To determine the biaxial strain in the (100) plane at which Fe2CoNi (Pmmm) attains a volume per atom of 11.9 Å³, within 0.1 Å³, a series of EAM calculations was carried out in LAMMPS. Only the settings 0, +1, +2 and +3 % can be examined, as the runs are restricted to these values.

The first calculation, at 0 %, gives 11.4 Å³.

It is known that stretching a crystal usually gives it more volume. As the result so far was too low, the search continued with +1 %, yielding 11.5 Å³.

The previous step fell short of the target, so the setting was taken further, to +3 %, where the value is 11.9 Å³.

This is close enough to the target of 11.9 Å³, and the search ended after three runs.